**A screen of crystals of three elements by effective electron mass**

Which of 11 crystals of three elements had an effective electron mass of 0.31 mₑ, within 0.01 mₑ? The effective electron mass was calculated for one candidate at a time with BLYP in SIESTA. The structures used here had first been relaxed with r2SCAN.

Earlier calculations had already given the band gap of each candidate, as listed below.

```
candidate         structure  band gap (eV)
YAl5N6               P4/mmm           0.68
B2SbAs                  R3m           1.02
Al5GaN6              P4/mmm           2.60
SnPbO3     cubic perovskite           1.12
PbZrO3     cubic perovskite           2.42
Ca2SnO4                Pbam           2.93
SnSiO4                P-3m1           1.61
Mg2Zn3O5               Imm2           1.90
Ca2PbO4                Pbam           1.60
Ga3In2N5                R3m           0.35
Ca2GeO4                Pbam           2.86
```

The choice of candidates drew on a pattern seen earlier in crystals of three elements: where the band gap was larger, the effective electron mass was mostly larger as well.

The search began with Al5GaN6, which gave 0.56 mₑ. Too high, and the search moved to a smaller band gap, choosing B2SbAs (1.02 eV), which gave 0.31 mₑ. This crystal met the target, and the search ended there.